# Screening crystals that contain gallium for a target elastic constant C44

Goal: an elastic constant C44 of 110 GPa, within 2 GPa, among 11 crystals that contain gallium. Method PET-MAD-S 1.6, program UPET 0.3.1, one crystal per run.

Formation energy for each candidate, from earlier calculations:

```
candidate	structure	formation energy (eV/atom)
Y4GaSb	R-3m	-0.595
SrAl2Ga2	P-3m1	-0.246
SrGa2	P6/mmm	-0.616
Ga4P3N	R3m	-0.372
Ga2InAg3C3	P-62m	0.555
Mg3GaP	Pm-3m	-0.058
Ga7As6P	R3	-0.452
Mg3GaAs	Pm-3m	0.041
Al2GaP3	I-4m2	-0.665
Ga2BSb2As	P3m1	-0.032
AlGaBN3	P3m1	-0.896
```

Earlier results for crystals that contain gallium show that a higher formation energy mostly goes with a lower elastic constant C44. This guides the choice of candidates here.

First candidate: Ga2InAg3C3. Elastic constant C44: 26 GPa. Below target, so lower formation energy next: SrGa2, formation energy −0.616 eV/atom, gives 29 GPa. To bring the result up, AlGaBN3 is calculated next, with a lower formation energy of −0.896 eV/atom. It gives 110 GPa. That meets the target of 110 GPa, so this crystal is the one looked for. Stopped after three runs.